This search goes through 12 crystals of four elements until one reaches an effective hole mass of 1.232 mₑ within 0.040 mₑ. Calculations use rev-vdW-DF2 in VASP 6.6.1, one candidate at a time. Before these calculations, all structures had been relaxed with PBE.

Known values of minimum direct gap from earlier calculations are collected here for all candidates.

| candidate | minimum direct gap (eV) |
|---|---|
| Ca2TaAlO6 (P4/mmm) | 2.33 |
| Y2Sc3AlN6 (Cm) | 0.73 |
| Al3B3PN5 (P3m1) | 1.12 |
| YAl2In2N5 (Cm) | 1.31 |
| TiSnPb2O6 (P4mm) | 2.06 |
| HfTiPb2O6 (P4mm) | 2.83 |
| ZrAl2PbO6 (R32) | 2.90 |
| ZrTiPb2O6 (P4mm) | 2.88 |
| BaZrAl2O6 (R32) | 3.10 |
| NaLaHf2O6 (I-42m) | 4.00 |
| Y2Sc3GaN6 (Cm) | 0.83 |
| MgZnPbS3 (Imm2) | 1.74 |

For crystals of four elements, earlier results link a larger minimum direct gap to a larger effective hole mass in most cases. This trend guides which candidate is tried next. The search begins with ZrAl2PbO6, whose effective hole mass is 1.391 mₑ. Since the value is too high, we choose Ca2TaAlO6, whose minimum direct gap is smaller at 2.33 eV. The result is 1.237 mₑ. This is the crystal the search was looking for.